The question is which of 12 crystals that contain aluminium has an elastic constant C12 of 142.57 GPa to within 5.00 GPa. The elastic constant C12 is obtained candidate by candidate from MACE-MPA-0+D3(BJ) calculations in MACE. Each candidate has already had its formation energy calculated, and these earlier results are summarised below.

```json
[
  {"candidate": "Y2AlGaO6 (R-3)", "formation energy (eV/atom)": -3.218},
  {"candidate": "Sc2AlInO6 (R3)", "formation energy (eV/atom)": -3.095},
  {"candidate": "ScZnAlO4 (R3m)", "formation energy (eV/atom)": -2.667},
  {"candidate": "Al2SbAs (R3m)", "formation energy (eV/atom)": -0.223},
  {"candidate": "Al2HgSiO6 (P-3m1)", "formation energy (eV/atom)": -2.176},
  {"candidate": "Al2GaInSe6 (R3)", "formation energy (eV/atom)": -0.630},
  {"candidate": "NbAlC2 (P6_3mc)", "formation energy (eV/atom)": 0.200},
  {"candidate": "Al2GaInSe6 (P-6m2)", "formation energy (eV/atom)": -0.426},
  {"candidate": "Al5AgSe8 (F-43m)", "formation energy (eV/atom)": -0.768},
  {"candidate": "Al4In4Te2Se3S3 (P3m1)", "formation energy (eV/atom)": -0.511},
  {"candidate": "ScAl3O6 (R3)", "formation energy (eV/atom)": -3.342},
  {"candidate": "AlAgPt3O8 (R3m)", "formation energy (eV/atom)": -0.930}
]
```

Among crystals that contain aluminium, a higher formation energy has mostly gone together with a lower elastic constant C12 in earlier results. This trend, which we apply only within crystals that contain aluminium, guides our choice.

For the first candidate, Sc2AlInO6, the calculation gives 152.29 GPa. That is too high, so the next candidate should have a higher formation energy: ScZnAlO4, with -2.667 eV/atom, which gives 175.70 GPa. The result for ScZnAlO4 moved away from the target, against the rule of thumb, so the formation energy is not all that counts. The search continues nonetheless. Since the result is above the target, we turn to a crystal with a higher formation energy, namely Al2HgSiO6 (-2.176 eV/atom). It gives 144.51 GPa. The search is thus finished after three runs, since this crystal is the one we set out to find.